The question here is at which biaxial strain in the (0001) plane the mean nearest-neighbour distance of GaIn2As3 (P3m1) reaches 2.545 Å, within 0.003 Å. We'll answer it with r2SCAN+D4 calculations in the unnamed code. We can only run it at 0, +1.5, +3 and +4.5 %, so those are the settings to pick from.

Our first run is at 0 %, and it comes out at 2.538 Å.

The value so far is too low, and we know that stretching a crystal usually moves its atoms apart. That points us to +3 %, which gives 2.566 Å.

Somewhere between 0 % and +3 % is where we want to be. At +1.5 %, which lies in that range, we get 2.554 Å.

So the search ends without a match. The settings 0 % and +1.5 % sit next to each other and bracket 2.545 Å, yet both miss the tolerance. The best we have is 0 % with 2.538 Å, and interpolating linearly puts the target at roughly +0.7 %.